Among 10 crystals of space group Cm, we seek one whose longitudinal speed of sound is 4.3 km/s, to within 0.1 km/s. Each candidate is calculated in turn with GFN1-xTB, using tblite.

Earlier work has established the volume per atom of all candidates. The values are as follows.

```
candidate    volume per atom (Å³)
AlGa3SbAs3                   24.6
Si4Ge5Sn                     23.9
Al3AsP2                      21.4
AlGa5As6                     23.7
Si6GeSn                      23.3
Al4As3P                      21.5
Si10GeSn                     22.8
Al7Ga2As6P3                  21.8
Al5BP6                       19.8
AlGaIn2P4                    23.9
```

Earlier results for crystals of space group Cm show that those with a larger volume per atom mostly have a lower longitudinal speed of sound. This guides the choice of the next candidate.

Starting with Si6GeSn, we obtain 6.5 km/s.

As the result is too high, we proceed to AlGa3SbAs3, whose volume per atom of 24.6 Å³ is larger. The calculation gives 4.3 km/s.

The value is within the tolerance of the target, and this crystal is the one sought.